Target minimum direct gap for ZnSn3O4 (Pmm2): scan of biaxial strain in the (001) plane

At which biaxial strain in the (001) plane does the minimum direct gap of ZnSn3O4 (Pmm2) reach 1.80 eV within 0.01 eV? Determined by calculations with PBE+D3(BJ) in VASP. Of all settings, only 0, +1, +2 and +3 % can be used for runs.

Starting at +1 %, the result is 1.77 eV.
The result is too low, but a single run does not give the direction. At +3 %: 1.84 eV.
A straight line through the last two runs reaches the target at about +1.9 %. The nearest available setting, +2 %, gives 1.80 eV.
The search is complete after three runs, as this result lies within tolerance.